# Crystals that contain vanadium with a prescribed Debye temperature

Calculations with HSE06 in the unnamed code, done one candidate at a time, are used to find which of 12 crystals that contain vanadium has a Debye temperature of 139.6 K within 20.0 K.

Below, the candidates appear with their mean atomic mass, which is known in advance.

| candidate | structure | mean atomic mass (u) |
|---|---|---|
| VNi2 | Immm | 56.11 |
| Hf3VCo4 | Im-3m | 102.77 |
| V3MoN4 | P-6m2 | 38.10 |
| HfV3C4 | Pm-3m | 47.42 |
| HfV3Co4 | Im-3m | 70.88 |
| TaV2 | cubic Laves | 94.28 |
| VRuGe | P-6m2 | 74.88 |
| Nb3V3CoRh | R3 | 74.17 |
| ZrTaV4 | Pmma | 79.32 |
| V2Co | I4/mcm | 53.61 |
| NbVMo2 | P4/mmm | 83.94 |
| TaV3C4 | Pm-3m | 47.73 |

Within crystals that contain vanadium, earlier results link a higher mean atomic mass to a lower Debye temperature in most cases, which guides the choice of candidates.

ZrTaV4 comes first. Its Debye temperature is 295.9 K. With the result too high, TaV2 is chosen for its higher mean atomic mass of 94.28 u. It returns 138.1 K. That value meets the target of 139.6 K, so this crystal is the one looked for.